Calculations with PBE, run in GPAW, were set up to find the biaxial strain in the (0001) plane at which the band gap of AlIn3Cd2O8 (R-3m) reached 0.78 eV, give or take 0.02 eV. Only a fixed set of settings was available for the simulations: 0, +1.2, +2.4 and +3.6 %.

The first run, at +1.2 %, gave 1.00 eV. Too high, and with only one point the direction was unknown. A second run at +3.6 % gave 0.79 eV. That settled it. The result lay within the tolerance, and two runs had been enough.